**Searching over biaxial strain in the (0001) plane for a target density in TiMoN2 (P-3m1)**

For TiMoN2 (P-3m1), we look for the biaxial strain in the (0001) plane that gives a density of 7.364 g/cm³ (within 0.008 g/cm³). Calculations with PBEsol in VASP will tell us. Keep in mind that we cannot pick any setting we like. Runs exist for 0, +0.5, +1 and +1.5 % and nothing else.

Run one, at 0 %, gives 7.425 g/cm³.

We are too high at the moment. Recall that stretching a crystal usually lowers its density. This points us to +0.5 %, which gives 7.368 g/cm³.

That does it. The setting +0.5 % gives 7.368 g/cm³, which meets the target of 7.364 g/cm³, after two runs.